CuBC4N4 (P-43m): the biaxial strain in the (111) plane is sought at which the in-plane stress equals -0.64 GPa within 0.07 GPa. Runs use LDA in GPAW. The available settings are limited to -2.4, -1.2, +1.2 and +2.4 %.

The first run, at -2.4 %, gives -0.81 GPa. The value is too low. Since more stretching needs more tensile stress, the next setting is +1.2 %, which gives 0.56 GPa. Between -2.4 % and +1.2 % lies the target. At -1.2 % the value is -0.45 GPa. No setting meets the tolerance. The target -0.64 GPa lies between the results of the neighbouring settings -2.4 % and -1.2 %, but neither is close enough. The closest is -2.4 %, at -0.81 GPa. Linear interpolation between the two reaches the target at about -1.8 %.

Complete run log, in sequence:

<table>
<tr><th>strain (%)</th><th>in-plane stress (GPa)</th></tr>
<tr><td>-2.4</td><td>-0.81</td></tr>
<tr><td>1.2</td><td>0.56</td></tr>
<tr><td>-1.2</td><td>-0.45</td></tr>
</table>